Sought: the share of Cs replaced by Na that brings the Poisson's ratio of CsF (rock salt) to 0.3007, within 0.0030. Each run uses PBEsol in VASP. The available settings are 0, 25, 50, 75 and 100 %. No other setting can be run.

The first run, at 25 %, gives 0.3082.

That lies above the target. To find the direction, a second run is made at 75 %, and it gives 0.2862.

A straight line through the last two runs reaches the target at about 42 %. The nearest available setting, 50 %, gives 0.3002.

This is within the tolerance. The search is complete after three runs.

The table below lists every run described above, in the order in which they were made.

```
share replaced (%)  Poisson's ratio
25                           0.3082
75                           0.2862
50                           0.3002
```